Among 11 crystals of space group R3m, we look for a formation energy of 0.13 eV/atom within 0.03 eV/atom, running PET-OMat-S+D3(BJ) calculations in UPET for one candidate at a time.

Earlier calculations give the volume per atom for each candidate, as the table lists.

| candidate | volume per atom (Å³) |
|---|---|
| Al2Ga3Sb5 | 28.95 |
| B4AsP3 | 11.94 |
| AlIn3Sb3As | 31.76 |
| InBSbP | 21.58 |
| GePbAs2 | 30.15 |
| Zr2Pt2SiGe | 18.97 |
| AlGa2In2P5 | 22.27 |
| Al4AsP3 | 20.85 |
| Ga4AsP3 | 20.84 |
| WTeSe | 22.16 |
| GaAlSb2 | 28.99 |

Earlier results for crystals of space group R3m show that those with a larger volume per atom mostly have a higher formation energy, and this guides the choice.

For WTeSe, the first candidate, we get -0.29 eV/atom. The result is too low, so we move to a crystal with a larger volume per atom: GePbAs2, with 30.15 Å³. It gives 0.15 eV/atom. This is the crystal in question, and the search ends after two runs.